How the pressure can be chosen to give Ga2SeS (P-6m2) a set mean nearest-neighbour distance

We now ask at which pressure the mean nearest-neighbour distance of Ga2SeS (P-6m2) reaches 2.355 Å, to within 0.001 Å, and we answer this with calculations using LDA in the unnamed code. In answering this, we are restricted to the settings at which a run can be made, namely 0, 1, 2 and 3 GPa.

At 0 GPa, the first calculation gives a value of 2.371 Å.

To correct a value that is too high, we use the fact that pressure usually brings the atoms closer together. It points to 1 GPa as the next setting, for which we find 2.363 Å.

Fitting a straight line to the last two points, we expect the target at about 2.0 GPa, so the next run is at 2 GPa, the nearest available setting. It yields 2.355 Å.

This meets the target of 2.355 Å within the tolerance, which brings the search to an end.

All of the runs described above appear in the table below, which keeps them in the order in which they were made.

| pressure (GPa) | mean nearest-neighbour distance (Å) |
|---|---|
| 0 | 2.371 |
| 1 | 2.363 |
| 2 | 2.355 |